Using WC in SIESTA, we looked for the pressure at which the minimum direct gap of CdF2 (fluorite) equals 3.552 eV to within 0.007 eV. Runs are only possible at the following settings: 0, 2.5, 5 and 10 GPa.

Starting from 0 GPa, the result is 3.474 eV.

Since the extreme setting we began with gave a value that was too low, the search could only proceed in one direction. Running 5 GPa next gave 3.551 eV. This meets the tolerance, and the search is finished.